Target: a volume per atom of 14.11 Å³ (tolerance 0.02 Å³) for CrO3 (Ama2), adjusted through the biaxial strain in the (010) plane. Method: PET-MAD-S 1.6+D3(BJ), UPET 0.3.1. Within this data set, the setting takes the values -0.8, 0, +0.8 and +1.6 % only.

The initial calculation at 0 % yields 13.88 Å³. Because stretching a crystal usually gives it more volume and the present value is too low, setting +0.8 % was taken next. It gave 14.00 Å³. From a straight line through the previous two runs, the target is expected at about +1.53 %. The next run was therefore made at +1.6 % and gives 14.12 Å³. With this result inside the tolerance, the search is complete. It required three runs.